For Hf5NbN6 (C2/m), we look for the strain along [100] under uniaxial stress that gives a density of 13.28 g/cm³ within 0.01 g/cm³, using PBEsol calculations in VASP. The setup permits runs at -2, -1, 0, +1 and +2 %. No intermediate or further settings enter the calculation.

At 0 %, the first calculation yields 13.22 g/cm³.

The current value is too low. Since stretching a crystal usually lowers its density, the search moves to -1 %, which gives 13.28 g/cm³. The value falls within the tolerance. We stop the search.